## Finding the biaxial strain in the (110) plane at which NiSi2 (fluorite) reaches a set mean nearest-neighbour distance

Question: which biaxial strain in the (110) plane gives NiSi2 (fluorite) a mean nearest-neighbour distance of 2.2909 Å, within 0.0020 Å? It is answered by runs with LDA in Quantum ESPRESSO. Only the following settings are available: -2.4, -1.6, -0.8 and 0 %.

Starting at 0 %, the result is 2.3169 Å.

So far the result is too high, and stretching a crystal usually moves its atoms apart. This points to −1.6 % as the next setting. It gives 2.2911 Å.

Since this lies within the tolerance of the target value, no further runs are needed.